## Screening of crystals of space group P3m1 for a set lattice parameter a

The aim is to find, among 15 crystals of space group P3m1, one with a lattice parameter a of 4.15 Å, within 0.04 Å. Candidates are calculated one at a time with LDA in CP2K.

The table lists the mean atomic mass of each candidate, which is already known.

```
candidate   mean atomic mass (u)
Al5GaPN5                    25.5
ScGa2B3As6                  55.5
ZnSnAsP                     72.5
AlGa2SbAs2                  73.0
Ga2InSb2As                  95.5
Ga2SbAs3                    81.0
In6AsP2N3                   72.3
Zn5HgTeSe5                  87.5
GaInSbAs                    95.3
TiSiC2                      25.0
Bi2TeSe                    156.1
ZrSiGe2                     66.1
CdSiSb2                     96.0
ZnSiN2                      30.4
InBP2                       46.9
```

Guiding the choice here is a trend from earlier results for crystals of space group P3m1, in which a higher mean atomic mass mostly comes with a larger lattice parameter a.

The first candidate is ZrSiGe2, with a lattice parameter a of 3.96 Å. Too low. Next comes Ga2SbAs3, whose mean atomic mass is higher at 81.0 u, and it gives 3.97 Å. GaInSbAs follows, as its mean atomic mass of 95.3 u is higher and the last result was too low. The result is 4.26 Å. A straight line through the last two results puts the target at a mean atomic mass of about 89.9 u. Of those left, Zn5HgTeSe5 comes nearest (87.5 u), and it gives 4.05 Å. Across four runs, the search did not find the wanted crystal. Going by the results and the guiding rule, its mean atomic mass ought to be between 87.5 u and 95.3 u. None of the untried candidates is in that range. The closest result came from Zn5HgTeSe5, at 4.05 Å.